**Setting biaxial strain in the (010) plane so that YInN2 (P2_1/m) has the wanted volume per atom**

Target: a volume per atom of 13.90 Å³ for YInN2 (P2_1/m), with a tolerance of 0.04 Å³. The setting to vary is the biaxial strain in the (010) plane, and the calculations use SevenNet-0+D3(BJ) in SevenNet. The settings available for the runs are -1.5, 0, +1.5 and +3 %, and no others.

Run one is at 0 %. It gives 13.63 Å³.

Our value is too low, and stretching a crystal usually gives it more volume. The search therefore moves to +3 %, where we get 14.17 Å³.

The linear estimate from the last two runs puts the target near +1.5 %. We run at +1.5 %, the closest setting available, and get 13.90 Å³.

That result is close enough to the target of 13.90 Å³, and we stop after three runs.